Question: which of the 14 crystals that contain cadmium reaches a formation energy of -0.786 eV/atom, within 0.030 eV/atom? It is answered by calculating one candidate at a time with PBEsol in the unnamed plane-wave code. Earlier calculations give the following values of mean nearest-neighbour distance for the candidates.

```
candidate         structure  mean nearest-neighbour distance (Å)
HfCdN2             I4_1/amd                                 2.21
Th8CdCu3               P422                                 2.96
Mg2Cd          antifluorite                                 2.89
Cd4HgS5                Imm2                                 2.52
Mg2Cd2HgSe5              C2                                 2.59
MgCd4O5                  Cm                                 2.10
Zn2CdCo6Si3            Cmmm                                 2.38
Mg2ZnCdTe4               Pm                                 2.71
Zn4Cd8Te4SeS7            P1                                 2.48
GaCd2AgSe4            I-42m                                 2.50
InCd                  Fd-3m                                 3.14
CdNi3N                Pm-3m                                 2.06
Mg2CdWTe6              Imm2                                 2.67
Cd4S3O                Pm-3m                                 2.63
```

Among crystals that contain cadmium, a larger mean nearest-neighbour distance has mostly gone with a higher formation energy in earlier results, so the search uses this as a guide. The search begins with Cd4S3O, which gives -0.568 eV/atom. Too high. Next is Zn4Cd8Te4SeS7, chosen for its smaller mean nearest-neighbour distance of 2.48 Å, and it gives -0.546 eV/atom. Contrary to expectation, the value for Zn4Cd8Te4SeS7 lies further from the target. Clearly more than mean nearest-neighbour distance matters, so the search goes on. To bring the value down, HfCdN2 is taken next, since its mean nearest-neighbour distance is smaller (2.21 Å). The result is -0.797 eV/atom. The search therefore ends here, after three runs, with the crystal that reaches -0.786 eV/atom.